### The biaxial strain in the (010) plane at which Ge2SiN4 (P2_1/m) attains a prescribed minimum direct gap

For Ge2SiN4 (P2_1/m), the biaxial strain in the (010) plane is to be found at which the minimum direct gap equals 2.151 eV within 0.040 eV. To this end, a series of calculations is performed in Quantum ESPRESSO with PBEsol. Runs were possible at 0, +1, +2 and +3 % only, and the discussion below is confined to these settings.

At +1 %, the initial calculation yields a value of 2.710 eV. This value is above the target, and a single run does not reveal in which direction the setting should change. A second calculation is therefore made at 0 %, giving 2.944 eV. A straight line through the last two results reaches the target at about +3.4 %. The nearest available setting is +3 %, which gives 2.158 eV. This lies within the tolerance, and the search therefore ends after three runs.

The table that follows records each run in turn, from the first to the last.

| strain (%) | minimum direct gap (eV) |
|---|---|
| 1 | 2.710 |
| 0 | 2.944 |
| 3 | 2.158 |